## Finding the thickness of a film with (11-20) faces that gives TaNbN2 (P-6m2) a chosen work function

Here we search for the thickness of a film with (11-20) faces that gives TaNbN2 (P-6m2) a work function of 3.835 eV, to within 0.009 eV. The calculations are done with PBE, using SIESTA 5.4.2. The crystal structures used here were relaxed beforehand with a different method, PBEsol. Only the following settings are open to us for calculations: 4.4, 5.9, 7.3 and 8.8 Å. Any answer must come from one of these.

The first run, at 7.3 Å, gives 3.810 eV.

This is too low. From one run alone we cannot tell which way to move, so a second run is made at 4.4 Å. It gives 3.553 eV.

The value got worse, which means we went in the wrong direction. We next run at 8.8 Å, on the opposite side, and get 3.833 eV.

This is within the tolerance, so we stop. In total the search needed three runs.